### CsKCr4As4 (C2/m): finding the pressure that gives the wanted lattice parameter c

We look for the pressure at which the lattice parameter c of CsKCr4As4 (C2/m) reaches 6.72 Å, within 0.01 Å, and answer this with PBE calculations in SIESTA. We restrict the search to 0, 1, 2, 3 and 4 GPa, since the setup allows runs at these settings only.

The first result is 6.55 Å, at 4 GPa.

The result so far is too low. Since pressure usually shortens the lattice parameters, the search moves to 3 GPa, which gives 6.58 Å.

We move in the right direction but fall short, so the next run is at 2 GPa, further on. It yields 6.63 Å.

A straight line through the last two runs reaches the target at about 0.2 GPa. The nearest available setting is 0 GPa, and it gives 6.72 Å.

The result matches 6.72 Å within the tolerance, and the search stops after four runs.

The next table summarizes all runs described above, in the order in which we carried them out.

```
pressure (GPa)  c (Å)
4                6.55
3                6.58
2                6.63
0                6.72
```